Matching a wanted formation energy across crystals that contain indium

We search 13 crystals that contain indium for a formation energy of -0.34 eV/atom, allowing 0.08 eV/atom. One candidate at a time is calculated with PBEsol in VASP. Previous calculations supply the mean nearest-neighbour distance for all candidates. They are collected in the following table.

| candidate | structure | mean nearest-neighbour distance (Å) |
|---|---|---|
| YInCo2 | Pmma | 2.53 |
| Mn3InAuO8 | Cm | 1.92 |
| In6Sb5As | Pm | 2.76 |
| Sc4AlGa3In2N10 | Cm | 2.17 |
| InPb | CsCl type | 3.31 |
| Y2GaInN4 | Pm | 2.08 |
| LaV2InO8 | I-4m2 | 1.81 |
| Cs2InAgI6 | P4/mmm | 3.13 |
| AlGa2In2As2P3 | Cm | 2.42 |
| Na4VInO6 | Cm | 1.98 |
| InAu4As | F-43m | 2.89 |
| In2AuSb3 | Imm2 | 2.71 |
| Sc2In2BN5 | Cm | 1.93 |

Among crystals that contain indium, a larger mean nearest-neighbour distance mostly goes with a higher formation energy, as earlier results show. The search uses this to pick candidates. The calculation for InAu4As, the first candidate, gives 0.10 eV/atom. This is too high, so the next candidate has a smaller mean nearest-neighbour distance: YInCo2, at 2.53 Å. It gives -0.28 eV/atom. Its value matches the target of -0.34 eV/atom within the tolerance, so this is the crystal we were looking for.